We want the strain along [0001] under uniaxial stress at which RbLaS2 (R-3m) has a mean nearest-neighbour distance of 3.005 Å. A deviation of up to 0.001 Å is acceptable. The calculations use PBEsol in VASP 6.6.1. Runs are available only at -1.6, -0.8, 0, +0.8 and +1.6 %.

At 0 %, the first run yields 3.001 Å. So far the value is too low. We know that stretching a crystal usually moves its atoms apart. The search therefore moves to +0.8 %. The result is 3.005 Å. This meets the target within the tolerance. The search took two runs.